This section finds the share of In replaced by Ga at which In2AsN (Pmc2_1) has a lattice parameter b of 6.2467 Å, within 0.0300 Å. The runs use PBEsol in VASP. Runs are available only at 0, 25, 50, 75 and 100 %.

The first run, at 0 %, gives 6.7878 Å. Too high a result at the end of the range leaves only one direction open. The first run gave such a result. The next run therefore uses 25 %. It yields 6.6867 Å. This is closer, but still short of the target. The next run goes on to 50 %. It gives 6.5894 Å. The result moved the right way, not far enough. The search goes on to 100 %, which gives 6.2313 Å. With this, the target is reached. Four runs were needed in total.

All runs described above are collected in the following table. They appear in the order of calculation.

| share replaced (%) | b (Å) |
|---|---|
| 0 | 6.7878 |
| 25 | 6.6867 |
| 50 | 6.5894 |
| 100 | 6.2313 |